This memo sets out a search for the pressure giving Ti4CN3 (Pm-3m) a mean nearest-neighbour distance of 2.101 Å within 0.001 Å, using GFN1-xTB calculations in tblite. Runs are limited to 0, 2.5, 5, 7.5 and 10 GPa, and no intermediate settings are available.

The first run, at 7.5 GPa, gives 2.088 Å.

The result stands too low, and pressure usually brings the atoms closer together. On that basis 2.5 GPa is chosen next and gives 2.101 Å.

This is within tolerance of the target, so the search ends after two runs.